**Searching among films with (110) faces for a given ionisation energy**

The problem is to find which of 15 films with (110) faces has an ionisation energy of 6.1 eV, within 0.2 eV. The ionisation energy is calculated with HSE06@PBE in GPAW 26.7.0, for one candidate at a time. Before these calculations, the structures were relaxed with a different method, PBE.

The table below lists the band gap of the candidates, as obtained in earlier calculations.

| candidate | crystal structure | film | band gap (eV) |
|---|---|---|---|
| SiO2(110) | C222_1 | 13.2 Å | 3.473 |
| Ga2AsP(110) | Pmc2_1 | 6.9 Å | 2.013 |
| GeSe2(110) | I-42d | 8.6 Å | 2.420 |
| Ba3ZnP2S(110) | P4/mmm | 9.9 Å | 1.157 |
| Y2Si2SO6(110) | – | 11 Å, S at the surface | 5.421 |
| CdSiAs2(110) | I-42d | 8.5 Å | 1.451 |
| ZnCl2(110) | I-42d | 10.3 Å | 5.106 |
| ZrSiO4(110) | F-43m | 11.7 Å | 2.895 |
| ZnSiP2(110) | I-42d | 13.4 Å | 1.574 |
| BaTe(110) | rock salt | 22.6 Å | 2.003 |
| BP(110) | zinc blende | 8.0 Å | 1.418 |
| Si4SeO7(110) | – | 12 Å, Se at the surface | 3.830 |
| LiAgF2(110) | I-42d | 7.3 Å | 3.787 |
| SnSeS(110) | Imma | 8.1 Å | 1.415 |
| In2Si2O7(110) | C2/m | 15.7 Å | 3.904 |

Earlier results for films with (110) faces show that those with a larger band gap mostly have a higher ionisation energy as well. This guides the choice of the next candidate.

We begin with Si4SeO7(110), for which the calculation gives 7.3 eV. Since the value is too high, the next candidate should have a smaller band gap. We choose ZrSiO4(110) (2.895 eV), which gives 6.8 eV. Assuming a straight-line relation between the last two results, we arrive at a band gap of about 1.586 eV. Taking ZnSiP2(110), at 1.574 eV the nearest remaining, we find 6.0 eV. The value is within the tolerance of the target, and this crystal is the one sought.